Finding the thickness of a film with (110) faces that gives WSiGe (I4mm) a target mean nearest-neighbour distance

The question here is at which thickness of a film with (110) faces the mean nearest-neighbour distance of WSiGe (I4mm) reaches 2.554 Å, within 0.001 Å. We answer it with PBEsol calculations in GPAW. The settings available for a run are 4.6, 6.9, 9.2 and 11.5 Å, and nothing in between.

We start at 6.9 Å and get 2.541 Å.
Since the result falls short and a single run shows no direction, we check 4.6 Å as well. There the value is 2.530 Å.
Since the value moved away from the target, we switch direction and calculate at 9.2 Å, which gives 2.547 Å.
We keep going the same way, now to 11.5 Å, since the last step did not reach the target. The result is 2.554 Å.
The result falls within the tolerance, which completes the search.

The table below lists every run described above, in the order they were carried out.

```
thickness (Å)  mean nearest-neighbour distance (Å)
6.9                                          2.541
4.6                                          2.530
9.2                                          2.547
11.5                                         2.554
```